This search covers 17 crystals of three elements. The aim is a mean nearest-neighbour distance of 1.4738 Å, with a tolerance of 0.0500 Å, and the mean nearest-neighbour distance is computed with rev-vdW-DF2 in VASP for one candidate at a time.

Below is the mean atomic mass of each candidate, which is available before any of the new calculations.

| candidate | mean atomic mass (u) |
|---|---|
| ReSnTe4 (P3m1) | 135.9 |
| GaPSe3 (R-3) | 67.5 |
| ZrMoS4 (P3m1) | 52.6 |
| B2SbN3 (P-6m2) | 30.9 |
| AlB7N8 (Pmm2) | 13.4 |
| MnSnCl6 (R3) | 48.3 |
| ScBN2 (C2/m) | 20.9 |
| AlBN2 (P-6m2) | 16.5 |
| Re2S4Cl5 (P1) | 61.6 |
| TaMoSe4 (P2/m) | 98.8 |
| ZnNiO4 (Amm2) | 31.3 |
| Sn2TeSe (C2/m) | 111.0 |
| Cr2SbTe2 (P6_3/mmc) | 96.2 |
| GeSnSe2 (P4/mmm) | 87.3 |
| CoAuAs4 (C2/m) | 92.6 |
| GaInN2 (Pmmn) | 53.1 |
| InAgO (Pma2) | 79.6 |

Earlier results for crystals of three elements show that those with a higher mean atomic mass mostly have a larger mean nearest-neighbour distance. We use this to guide the choice of candidates.

We started with MnSnCl6, which gives 2.4802 Å. Since the value is too high, we picked AlBN2, which has a lower mean atomic mass of 16.5 u. The result is 1.6596 Å. The target lies lower, so we went to a crystal with a lower mean atomic mass: AlB7N8, at 13.4 u, which gives 1.4795 Å. That matches the target of 1.4738 Å within the tolerance, and the search ends after three runs.